Setting thickness of a film with (11-20) faces to obtain a target minimum direct gap for Zn4TeSe2S (P3m1)

For Zn4TeSe2S (P3m1), the thickness of a film with (11-20) faces was sought at which the minimum direct gap equalled 2.746 eV to within 0.060 eV. The runs used PBE in Quantum ESPRESSO. The set of settings at which runs could be made was restricted to 4.1, 6.1, 8.2 and 10.2 Å.

The first run, at 10.2 Å, gave 1.580 eV. The first run sat at one end of the range of settings and fell short of the target. With settings left on one side only, 8.2 Å was chosen next. It gave 1.881 eV. The previous step moved in the right direction without reaching the target, so the search continued at 4.1 Å, which gave 2.754 eV. This was within the tolerance of the target, and the search ended after three runs.

Each run from the steps above appears in the table below, listed in the order of execution.

| thickness (Å) | minimum direct gap (eV) |
|---|---|
| 10.2 | 1.580 |
| 8.2 | 1.881 |
| 4.1 | 2.754 |